### Finding the strain along [001] under uniaxial stress that gives ZnSe (zinc blende) the wanted volume per atom

For ZnSe (zinc blende) we search for the strain along [001] under uniaxial stress that gives a volume per atom of 22.192 Å³ within 0.020 Å³. Each run is a PBEsol calculation in the unnamed code. Calculations can be done at -3, -1.5, 0, +1.5 and +3 %, and at no other setting.

Starting point: 0 %, which gives 22.348 Å³. The current result is too high. It helps to recall that stretching a crystal usually gives it more volume. Following that, we moved to -1.5 %, with a result of 22.264 Å³. A linear estimate from the last two runs points to about -2.8 %. We run at the closest available setting, -3 %, and get 22.179 Å³. That meets the target of 22.192 Å³ within the tolerance, so no further runs are needed.